A search among crystals that contain aluminium for a chosen Debye temperature

Of 11 crystals that contain aluminium, the aim was to identify one with a Debye temperature of 359.40 K, to within 6.00 K. The Debye temperature was obtained with r2SCAN+rVV10 in VASP 6.6.1, candidate by candidate. For each candidate, the volume per atom from earlier calculations is collected in the table below.

| candidate | structure | volume per atom (Å³) |
|---|---|---|
| Y6AlGaC2 | Fm-3m | 22.960 |
| Al3Ir | Pmm2 | 14.252 |
| TiAlRu2 | Heusler | 13.810 |
| Al3SbAs2 | I-4m2 | 24.805 |
| Al2In2AsP3 | Pm | 23.409 |
| Al2In2SbP3 | Pm | 24.881 |
| AlGa2SbP2 | P3m1 | 22.802 |
| AlRu2Mo | Heusler | 13.998 |
| Lu2MgAl | Heusler | 22.839 |
| Al2Ru | antifluorite | 16.357 |
| AlRh | CsCl type | 13.166 |

Earlier results for crystals that contain aluminium showed that those with a larger volume per atom mostly had a lower Debye temperature, and this guided the choice of candidates. The first candidate was AlRh, whose Debye temperature came out as 512.30 K. To bring the value down, the search moved to a larger volume per atom: Al3SbAs2, with 24.805 Å³, gave 358.94 K. It was thus the crystal the search had aimed at, and no further candidates were examined.